My aim was to find the biaxial strain in the (001) plane for which the density of GaAs (zinc blende) comes to 5.053 g/cm³ with an accuracy of 0.010 g/cm³. I did this with PBEsol in GPAW. My calculations are limited to the settings 0, +1.5, +3 and +4.5 %.

My first run, at 0 %, gave 5.215 g/cm³.

The value so far was too high. Since stretching a crystal usually lowers its density, I moved to +3 %, which gave 5.060 g/cm³. That is close enough to the target of 5.053 g/cm³, and the search ended after two runs.